### Crystals with the Heusler structure that contain silver: selection by density

The aim is to find, among 12 crystals with the Heusler structure that contain silver, one with a density of 8.3 g/cm³ to within 0.2 g/cm³. Candidates are calculated one after another using PET-OMat-S in UPET. For all candidates, the mean atomic mass is known already, as listed here.

| candidate | mean atomic mass (u) |
|---|---|
| In2NiAg | 99 |
| Ni2AgSi | 63 |
| CuAgPd2 | 96 |
| CoCuAg2 | 85 |
| Ni2AgGe | 74 |
| Al2AgPd | 67 |
| TiNi2Ag | 68 |
| TaAgIr2 | 168 |
| Ni2AgSn | 86 |
| LuInAg2 | 126 |
| InAg2Au | 132 |
| Al2CuAg | 56 |

Among crystals with the Heusler structure that contain silver, a higher mean atomic mass has mostly gone with a higher density in earlier results. The choice of candidate follows this.

As a starting point, LuInAg2 is calculated, giving a density of 10.2 g/cm³.

Since the result exceeds the target, the next candidate is In2NiAg, with a lower mean atomic mass of 99 u. Its result is 9.1 g/cm³.

A straight line through the last two results places the target at a mean atomic mass of about 79 u. Of the remaining candidates, Ni2AgGe comes closest (74 u), and it gives 9.3 g/cm³.

With Ni2AgGe, the value moves away from the target despite the rule of thumb, so the mean atomic mass cannot be all that counts. The search proceeds. A lower mean atomic mass is needed after this high result, and Ni2AgSi, at 63 u, is calculated next, giving 8.4 g/cm³.

Since its value falls within the tolerance, this crystal is the one sought.